BaO (NiAs type): finding the pressure that gives the wanted lattice parameter c

The lattice parameter c of BaO (NiAs type) should come to 6.399 Å (tolerance 0.020 Å). The pressure is varied, and each setting is calculated with PET-OMAD-S in UPET. We can set up runs at 0, 4, 8, 12 and 16 GPa and at no other setting.

Starting at 0 GPa, the calculation gives 6.569 Å. Pressure usually shortens the lattice parameters. With the value too high, that points to 8 GPa as the next setting. Result: 6.388 Å.

Close enough to 6.399 Å. Stopped after two runs. Exactly 6.399 Å lies at about 7.51 GPa by interpolation between runs.